Calculations with MS2 in VASP are used to find the pressure at which the lattice parameter c of ZnSiN2 (R3m) is 15.17 Å, within 0.02 Å. The set of settings at which runs are possible is limited to 0, 5, 10 and 15 GPa.

The initial run is made at 0 GPa and yields 15.53 Å. The current value is too high. It is known that pressure usually shortens the lattice parameters. The search therefore moves to 5 GPa, which yields 15.38 Å. A linear estimate from the last two runs gives about 12.0 GPa. Since 10 GPa is the nearest available setting, it is used next, yielding 15.27 Å. From a linear estimate based on the last two runs, the target lies at about 14.5 GPa. The next run is therefore made at 15 GPa, the nearest available setting, and gives 15.17 Å. The target, 15.17 Å, is thus reached within the tolerance after four runs.